The task is to determine the biaxial strain in the (001) plane that brings the band gap of Mg2CdHgTe4 (Cm) to 1.734 eV within 0.006 eV. All runs use HSE06@PBE in GPAW 26.7.0. Structural relaxation was done separately, with PBEsol, prior to these calculations. Only the settings -1.5, -0.75, 0, +0.75 and +1.5 % can be run.

The first run, at 0 %, gives 1.782 eV. This is above the target. One run does not show which direction to go, so a second run is made at -0.75 %. It gives 1.788 eV.

The step increased the deviation. Going the other way, to +0.75 %, gives 1.735 eV. This satisfies the tolerance, so no further runs are needed. Total: three runs.